Tuning the band gap of MoTe2 (single layer) by share of Te replaced by Se

For MoTe2 (single layer), the share of Te replaced by Se giving a band gap of 1.110 eV, within 0.010 eV, is located through PBE calculations in GPAW 26.7.0. The available settings are limited to 0, 16.7, 50, 83.3 and 100 %. No other values can be run.

The first run, at 0 %, gives 1.083 eV.

The opening run at the end of the available range fell short of the target. With one side excluded, 50 % is tried next. It gives 1.225 eV.

A straight line through the last two runs reaches the target near 10 %. The nearest available setting, 16.7 %, gives 1.149 eV.

Look at 0 % and 16.7 %. No other setting lies between them. The target of 1.110 eV falls between their results. But both results miss the tolerance. So the search ends with 0 % as the closest, at 1.083 eV. Drawing a straight line between the two results gives about 7 %.